With revPBE+D4 in VASP, 13 crystals that contain oxygen are calculated one at a time until a density within 0.30 g/cm³ of 3.66 g/cm³ is found. The candidates with their known mean atomic mass are as follows.

```
candidate,structure,mean atomic mass (u)
HfO2,Pnma,70
CeO2,fluorite,57
KTaO3,cubic perovskite,54
MgO,rock salt,20
SnO2,P4_2/mnm,50
CO2,I-42d,15
HfO2,fluorite,70
MnO2,P-3m1,29
TiO2,I4_1/amd,27
BaZrO3,cubic perovskite,55
FeO,rock salt,36
ZnO,wurtzite,41
SnO2,rutile,50
```

For crystals that contain oxygen, previous results show that the density is mostly higher where the mean atomic mass is higher. The next candidate is chosen with this in mind.

1. Candidate 1: ZnO. Result: 5.60 g/cm³.
2. Too high. Moving to a lower mean atomic mass, the search takes MnO2, whose mean atomic mass is 29 u, and obtains 4.61 g/cm³.
3. Linear estimate from the last two results: a mean atomic mass of about 17 u. The closest candidate left is CO2, at 15 u, which gives 3.18 g/cm³.
4. On a linear estimate the target corresponds to a mean atomic mass of about 20 u. Among those left, MgO lies closest with 20 u. Its result is 3.58 g/cm³.

The crystal sought has thus been found, and the search is complete.